Let us find, among 10 crystals that contain titanium, one whose mean nearest-neighbour distance is 2.118 Å within 0.010 Å. We calculate the candidates one by one with PBEsol in Quantum ESPRESSO 7.5. We already know the mean atomic mass of every candidate, as listed below.

```json
[
  {"candidate": "HfTiVN3 (I4mm)", "mean atomic mass (u)": 53.2},
  {"candidate": "TiNi2MoSi2 (Pmc2_1)", "mean atomic mass (u)": 52.9},
  {"candidate": "Ca2TiNiO6 (P4/mmm)", "mean atomic mass (u)": 28.3},
  {"candidate": "Zr3Ti3In2C2 (P-4m2)", "mean atomic mass (u)": 67.1},
  {"candidate": "NaLaTi2O6 (P4/mmm)", "mean atomic mass (u)": 35.4},
  {"candidate": "TiMoPb2O6 (P4/mmm)", "mean atomic mass (u)": 65.4},
  {"candidate": "TiO2 (P3_221)", "mean atomic mass (u)": 26.6},
  {"candidate": "Ti4NbC2N3 (R3m)", "mean atomic mass (u)": 35.0},
  {"candidate": "TiV (I4_1/amd)", "mean atomic mass (u)": 49.4},
  {"candidate": "Ca2TiCoO6 (P4/mmm)", "mean atomic mass (u)": 28.3}
]
```

Among crystals that contain titanium, a higher mean atomic mass has mostly gone with a larger mean nearest-neighbour distance in earlier results, which tells us where to look. Starting with Ca2TiCoO6, we get 2.012 Å. This is too low, so a crystal with a higher mean atomic mass is chosen next: Ti4NbC2N3, with a mean atomic mass of 35.0 u. It gives 2.124 Å. That matches the target of 2.118 Å, so the search ends with this crystal.